Finding the share of Zn replaced by Hg that brings ZnTe (zinc blende) to a chosen lattice parameter a

This search asks which share of Zn replaced by Hg gives ZnTe (zinc blende) a lattice parameter a of 6.1777 Å, to within 0.0200 Å. Each step is a PET-OMAD-S calculation in UPET 0.3.1. We can compute the crystal only at 0, 25, 50, 75 and 100 %.

At 100 %, the calculation returns 6.5212 Å. No setting lies past the first one, and that first run gives a value that is too high. The search therefore turns to the remaining side and tries 75 %, which produces 6.4054 Å. A linear estimate from the last two results points to about 26 %. We run the closest setting, 25 %, and get 6.1837 Å. That meets the target of 6.1777 Å within the tolerance, so no further runs are needed.